Searching films with (110) faces for a target ionisation energy

Among 17 films with (110) faces, one with an ionisation energy of 5.2 eV is sought, within 0.2 eV. The candidates are calculated one by one with LAK in VASP. The crystal structures were relaxed with PBEsol before these calculations.

The following values of the band gap were calculated earlier. There is one per candidate.

| candidate | crystal structure | film | band gap (eV) |
|---|---|---|---|
| SnSe(110) | – | 8 Å, Se at the surface | 0.978 |
| BN(110) | zinc blende | 6.4 Å | 3.108 |
| KH(110) | rock salt | 11.9 Å | 3.063 |
| In2SbP(110) | – | 8 Å, Sb at the surface | 0.790 |
| SiGeO4(110) | C222_1 | 15.0 Å | 5.007 |
| YSc4N5(110) | I4/m | 15.3 Å | 0.813 |
| GaSb(110) | zinc blende | 10.8 Å | 0.771 |
| NbN(110) | I4_1md | 7.1 Å | 0.167 |
| MgV2O6(110) | C2/m | 6.5 Å | 3.004 |
| AlB2N3(110) | – | 8 Å, Al at the surface | 0.330 |
| Na2PS3(110) | C2/m | 11.1 Å | 3.515 |
| TiSiO4(110) | Imm2 | 14.6 Å | 0.966 |
| InN(110) | – | 11 Å, In at the surface | 0.677 |
| BP(110) | zinc blende | 8.0 Å | 1.006 |
| LiI(110) | rock salt | 4.2 Å | 4.265 |
| ScIn2N3(110) | – | 11 Å, Sc at the surface | 0.956 |
| YAl2N3(110) | Cmc2_1 | 15.0 Å | 2.351 |

Earlier results for films with (110) faces show a trend. Those with a larger band gap mostly have a higher ionisation energy. This trend guides the choice of candidates.

The search starts with AlB2N3(110). The result is 2.9 eV. This lies below the target. Next is YAl2N3(110), whose band gap is larger, at 2.351 eV. Its result is 3.9 eV. The last two results, joined by a straight line, suggest a band gap of about 4.978 eV. SiGeO4(110) is nearest among those left, at 5.007 eV. It gives 8.7 eV. From a straight line through the last two results, the band gap should be about 3.070 eV. KH(110), with 3.063 eV, is the nearest one left. It gives 3.7 eV. By a straight line through the last two results, the target lies near a band gap of 3.646 eV. The next candidate is Na2PS3(110), with 3.515 eV. It gives 5.3 eV. This matches the target of 5.2 eV within the tolerance. The search ends with this crystal.